# Target in-plane stress of GaInP2 (P3m1) and the corresponding biaxial strain in the (0001) plane

The question is at which biaxial strain in the (0001) plane the in-plane stress of GaInP2 (P3m1) comes to 2.20 GPa, within 0.20 GPa. It was answered by calculations with PBE using VASP 6.6.1. Runs are restricted to the settings -1.6, -0.8, +0.8 and +1.6 %.

A first run was made at +0.8 % and gave 1.13 GPa. The result up to this point was too low. This, together with the fact that more stretching needs more tensile stress, led to +1.6 % being calculated next, and 2.19 GPa was obtained. The target of 2.20 GPa was thus met within the tolerance, and no further runs were made.